### Crystals that contain magnesium screened for a target effective hole mass

The question is this. Which of 11 crystals that contain magnesium has an effective hole mass of 3.194 mₑ, within 0.050 mₑ? The effective hole mass is calculated for one candidate at a time, with PBE in VASP 6.6.1. The band gap of each candidate is known from earlier calculations. The values are listed below.

| candidate | band gap (eV) |
|---|---|
| RbMgScN2 (P-4m2) | 1.3 |
| MgZn2Te2Se (P3m1) | 0.5 |
| MgZn2CdTe4 (Cm) | 1.1 |
| MgBeSe2 (P6_3mc) | 2.6 |
| Mg3Sc2N4 (C2/c) | 1.8 |
| Mg2Zn3Cd2S7 (R3m) | 1.5 |
| MgZnSi4O10 (Amm2) | 3.6 |
| Mg2ZnHgTe4 (I-4) | 1.1 |
| MgZnCdS3 (Cmc2_1) | 1.9 |
| MgSeO (R3) | 1.4 |
| MgZnCd8Se10 (Pm) | 0.6 |

Earlier results suggest a rule that holds for crystals that contain magnesium. Where the band gap is larger, the effective hole mass is mostly larger as well. We follow this rule in choosing candidates. The starting candidate is MgSeO. The value obtained is 1.102 mₑ. The result lies below the target. We therefore turn to a crystal with a larger band gap: MgZnSi4O10, at 3.6 eV. Its value is 3.183 mₑ. With this result the target is met. The search ends here.